**The mean nearest-neighbour distance of AlGa2InO6 (P-3m1) as a function of biaxial strain in the (0001) plane: locating a target value**

We look for the biaxial strain in the (0001) plane that brings the mean nearest-neighbour distance of AlGa2InO6 (P-3m1) to 1.964 Å, allowing a tolerance of 0.001 Å. The calculations use PBEsol in VASP. Calculations are available only at -1, -0.5, 0, +0.5 and +1 %, so the answer has to be one of these settings.

The first run, at 0 %, gives 1.961 Å.

+0.5 % is the next choice: the value is too low, and stretching a crystal usually moves its atoms apart. It yields 1.964 Å. We have thus reached 1.964 Å within the tolerance, and the search finishes here.